### Finding the share of S replaced by Te at which Cd2SeS (P3m1) reaches a chosen band gap

Calculations with HSE06 in VASP 6.6.1 are used to find out which share of S replaced by Te brings the band gap of Cd2SeS (P3m1) to 1.27 eV, to within 0.01 eV. A separate method, r2SCAN, was used to relax the crystal structures before these calculations were made. No settings other than 0, 25, 50, 75 and 100 % can be used in the calculations.

The first run, at 25 %, gives 1.66 eV. Because the result is too high and the direction is not yet known, a second run is made at 75 %. This gives 1.25 eV. With the target between the results for 25 % and 75 %, the setting 50 % is tried next. It gives 1.30 eV. No setting gives a result within the tolerance. The settings 50 % and 75 % are next to each other, and the target of 1.27 eV falls between their results. Of the two, 75 % comes closest with 1.25 eV, and a linear interpolation places the target at roughly 65 %.